**Matching a wanted uniaxial stress for CuAgSnSe3 (Cm) by adjusting the strain along [100] under uniaxial stress**

For CuAgSnSe3 (Cm), which strain along [100] under uniaxial stress brings the uniaxial stress to -0.5 GPa, within 0.1 GPa? Each trial is a PBEsol calculation in GPAW. The available settings are -1.5, -0.75, +0.75 and +1.5 %. There are no runs at any other setting.

The first run is at +1.5 % and gives 0.9 GPa. Current value: too high. The physics says that more stretching needs more tensile stress, so the next setting is -0.75 %, and it yields -0.5 GPa. That meets the target of -0.5 GPa within the tolerance, which ends the search.